Using PBEsol in Quantum ESPRESSO, we look for the biaxial strain in the (001) plane that gives TiNi (P4/nmm) a density of states at the Fermi level of 1.214 states/eV per atom, within 0.010 states/eV per atom. We are restricted to the settings 0, +1, +2 and +3 %, since these are the only ones for which calculations can be run.

Starting at 0 %, we find 1.148 states/eV per atom. Because the opening run used a setting at the end of the range and fell short, every remaining candidate lies on a single side of it. We take +2 % next and obtain 1.296 states/eV per atom.

A linear estimate from the last two runs places the target near +0.9 %. We take the nearest available setting, +1 %, and obtain 1.212 states/eV per atom. This is close enough to the target, and no further run is needed.